Selecting a crystal by electron–phonon coupling constant from a set of crystals that contain ruthenium

Using r2SCAN calculations in the unnamed plane-wave code, one crystal at a time, we look among 12 crystals that contain ruthenium for an electron–phonon coupling constant of 0.146, within 0.010. The Drude plasma energy of every candidate is already known from earlier calculations, and the values are collected in the following table.

```
candidate  structure  Drude plasma energy (eV)
AlRu         WC type                      7.38
Nb3Ru          Fm-3m                      5.89
Al3NiCuRu       P4mm                      5.33
Al2NiRu      Heusler                      4.86
HfRu2Si2      I4/mmm                      5.24
GaAgPtRu       F-43m                      5.20
Al3CoNiRu       P3m1                      4.19
TaVRuW         F-43m                      3.24
Al3CuRu2        Cmmm                      4.47
RhRu         WC type                      7.72
Ta2Ru         I4/mmm                      5.72
Ti3Ru2W       P4/mmm                      5.60
```

Earlier results for crystals that contain ruthenium show that those with a higher Drude plasma energy mostly have a larger electron–phonon coupling constant, and we use this to guide the choice among the candidates.

We start with Al3CoNiRu, for which the calculation gives 0.164. Since the result is too high, we choose TaVRuW, whose Drude plasma energy of 3.24 eV is lower. The calculation gives 0.146. This crystal is therefore the one we were looking for.